Choosing the biaxial strain in the (001) plane for a target minimum direct gap in YSc4In3N8 (Pm)

We want to know at what biaxial strain in the (001) plane the minimum direct gap of YSc4In3N8 (Pm) comes to 1.00 eV, give or take 0.01 eV. To find out, we run PBEsol in VASP. Runs can only be done at the following settings: -1.6, -0.8, 0, +0.8 and +1.6 %.

Our starting point is −1.6 %, with a result of 0.84 eV.
The first run used the setting at one end of the range, and its result was too low. That leaves only the settings on one side, so the next run uses 0 %, which gives 0.95 eV.
Fitting a straight line to the last two points gives about +0.73 %. The closest setting we can use is +0.8 %, with a result of 1.00 eV.
That is close enough to 1.00 eV, and the search ends after three runs.